Which of 11 crystals of space group Pmmm has a maximum atomic spin moment of 2.890 μB, within 0.060 μB? To answer this, the maximum atomic spin moment is calculated with BLYP in VASP for one candidate after another. The crystal structures had been relaxed with PBEsol before these calculations were run.

For each candidate, the density of states near the Fermi level has been calculated before. These values are collected in the table below.

| candidate | DOS within 0.2 eV of the Fermi level (states/eV per atom) |
|---|---|
| FeCoNiPd | 0.7 |
| FeCoCuPd | 0.8 |
| FeCoPtRh | 1.2 |
| Mn2PdPt | 0.6 |
| MnFeCo5Pt | 1.5 |
| MnFeCoPt | 1.5 |
| MnFeCoPd | 1.6 |
| FeCoPdIr | 1.1 |
| FeCoNiPt | 0.7 |
| FeCoAuPd | 0.9 |
| MnFeNi3Pd3 | 0.7 |

Among crystals of space group Pmmm, a higher density of states near the Fermi level has mostly gone together with a smaller maximum atomic spin moment in earlier results, and the search uses this to choose the next candidate.

1. The first candidate is FeCoPtRh, and its maximum atomic spin moment comes out at 2.802 μB.
2. The result is below the target. We therefore move to a crystal with a lower density of states near the Fermi level, namely FeCoPdIr (1.1 states/eV per atom), which gives 2.690 μB.
3. Against expectation, FeCoPdIr lies further from the target. The density of states near the Fermi level alone does not decide the outcome, so the search goes on. Since the value is too low, the next choice is FeCoCuPd, with a lower density of states near the Fermi level of 0.8 states/eV per atom. The result is 2.863 μB.

This is the crystal the search was looking for.